Progress report: searching crystals of space group P1 for a chosen bulk modulus

We are looking for a crystal among 9 crystals of space group P1 whose bulk modulus is 87 GPa, to within 4 GPa. Each candidate is calculated with PBEsol in the unnamed code, one after the other.

We start from the volume per atom of each candidate, which earlier calculations provide:

| candidate | volume per atom (Å³) |
|---|---|
| Si3GeN4O2 | 12.395 |
| AlInCu2SeS3 | 20.113 |
| CsK3Tl4O4 | 24.468 |
| AlTlCu2SeS3 | 20.593 |
| Pb2BiSb3S6O6 | 19.109 |
| Zn3Be2CdTe6 | 26.707 |
| AlGaCu2SeS3 | 18.906 |
| Y2TaNbO8 | 11.732 |
| ScInSiGeO7 | 12.206 |

A useful guide comes from earlier results for crystals of space group P1: where the volume per atom is larger, the bulk modulus is mostly lower.

The search begins with AlTlCu2SeS3, with a bulk modulus of 73 GPa.

Too low. We therefore moved to a smaller volume per atom and took AlGaCu2SeS3, with 18.906 Å³. It yields 85 GPa.

This is within the tolerance, so this crystal is the one sought.